Among 11 crystals that contain tin, one with a Debye temperature of 348.48 K, within 9.00 K, is wanted. The calculations are done with LDA in CP2K 2026.2, candidate by candidate. The table below lists the mean atomic mass of each candidate, which is already known.

| candidate | structure | mean atomic mass (u) |
|---|---|---|
| GeSn | wurtzite | 95.7 |
| Sc6TlSnB2 | Fm-3m | 61.4 |
| SiSn | P-6m2 | 73.4 |
| Sn5C3 | P-43m | 78.7 |
| SiGe2Sn | Pmm2 | 73.0 |
| SnTe | rock salt | 123.2 |
| Si2Ge2SnC | Imm2 | 55.4 |
| CdSnTeSe | P4/mmm | 109.4 |
| Cd2Sn2TeSe3 | P4/mmm | 103.3 |
| Si7Sn | Pmm2 | 39.4 |
| Sn3PbS4 | Pm-3m | 86.4 |

For crystals that contain tin, a higher mean atomic mass has mostly gone together with a lower Debye temperature in earlier results, and this helps us decide which candidate to try.

1. A first calculation for Si2Ge2SnC gives 468.40 K.
2. That is too high. Moving to a higher mean atomic mass, we take Sn3PbS4, whose mean atomic mass is 86.4 u. Its result is 281.15 K.
3. From a linear estimate, a mean atomic mass of about 75.3 u should hit the target. Of the remaining crystals, SiSn is closest at 73.4 u, and its result is 335.45 K.
4. The linear estimate from the last two results is a mean atomic mass of about 70.3 u. The closest remaining candidate is SiGe2Sn, with 73.0 u, and it yields 344.90 K.

This result meets the tolerance, so this crystal is the one we wanted.